Finding the pressure at which Ti4AlN3 (P6_3/mmc) reaches a target volume per atom

Question: at which pressure does the volume per atom of Ti4AlN3 (P6_3/mmc) reach 11.17 Å³, within 0.02 Å³? Calculations with PBEsol in the unnamed plane-wave code answer it. Runs are possible only at -2, -1, 0, 0.3, 0.7, 1.5, 3, 5, 7.5 and 10 GPa.

We start at 0 GPa and get 11.05 Å³. With the value too low, the search turns to -1 GPa, because pressure lowers the volume per atom. The run gives 11.10 Å³. By a straight line through the two latest runs, the target falls at about -2.40 GPa. The closest setting, -2 GPa, yields 11.16 Å³. The result is close enough to the target of 11.17 Å³. The search stops here.